Target: a minimum direct gap of 1.6 eV, within 0.2 eV, among 15 crystals of three elements. Each candidate is calculated in turn with GLLB-SC in GPAW 26.7.0. All geometries come from an earlier relaxation with PBEsol. Known values of mean atomic mass for all candidates are given in the following table.

| candidate | structure | mean atomic mass (u) |
|---|---|---|
| Ti2SnO6 | C222 | 34.49 |
| Al7BN8 | Pm | 19.48 |
| MgSnO3 | R3c | 38.20 |
| GaInO3 | R3c | 46.51 |
| Zn5CdSe6 | P3m1 | 76.09 |
| ZrHf3O8 | Cmmm | 62.89 |
| LiPN2 | I-42d | 16.48 |
| CaTiO3 | cubic perovskite | 27.19 |
| ZnCd7Se8 | P3m1 | 92.75 |
| ZnGa2Se4 | I-4 | 74.39 |
| Be3CdF8 | C2/m | 24.29 |
| AgHS | Pmc2_1 | 46.98 |
| MgCdF4 | Cmmm | 35.45 |
| Ge2SiN4 | Cc | 32.77 |
| RbYS2 | R-3m | 59.62 |

Earlier results for crystals of three elements show that those with a higher mean atomic mass mostly have a smaller minimum direct gap. This guides the choice of candidates. First up is CaTiO3, at 4.4 eV. Next, RbYS2, picked for its higher mean atomic mass of 59.62 u because the last value was too high. It returns 5.1 eV. Against expectation, RbYS2 lands further from the target. Mean atomic mass alone does not decide the outcome, and the search goes on. With the result too high, the search moves to ZnCd7Se8, whose mean atomic mass is 92.75 u, a higher value. It yields 1.5 eV. The crystal meets the requirement, so no further candidates are checked. Total: three runs.